**Search over pressure for a prescribed density in CF4 (C2/c)**

Target: a density of 2.935 g/cm³ (tolerance 0.030 g/cm³) for CF4 (C2/c), adjusted through the pressure. Method: rVV10, the unnamed code. Within this data set, the setting takes the values 0, 2, 4, 6 and 8 GPa only.

The initial calculation at 0 GPa yields 2.327 g/cm³.
The value obtained so far is too low, and pressure raises the density. The search therefore moved to 4 GPa, where the result is 2.849 g/cm³.
The previous change moved the value toward the target without reaching it. Continuing in the same direction, the run at 8 GPa gives 3.107 g/cm³.
A linear estimate based on the last two runs gives about 5.3 GPa. Of the available settings, 6 GPa is closest. It yields 2.990 g/cm³.
The search ends without a setting within the tolerance. The target of 2.935 g/cm³ falls between the results at 4 GPa and 6 GPa, which are neighbours. Of these, 6 GPa comes closest with 2.990 g/cm³. A linear estimate puts the target at about 5.2 GPa.